## Finding the share of Cd replaced by Mg that gives Cd3Cu3P4 (P-43m) a target lattice parameter a

To find the share of Cd replaced by Mg that brings the lattice parameter a of Cd3Cu3P4 (P-43m) to 5.6706 Å (within 0.0040 Å), I ran a series of PBEsol calculations with VASP. The choice is limited to 0, 33.3, 66.7 and 100 %, so any answer has to be one of those.

At 66.7 % the result is 5.6209 Å. Too low, but a single run doesn't show the trend. A second run at 0 % gives 5.6731 Å. This is within tolerance. The answer is 0 %, giving 5.6731 Å, found after two runs.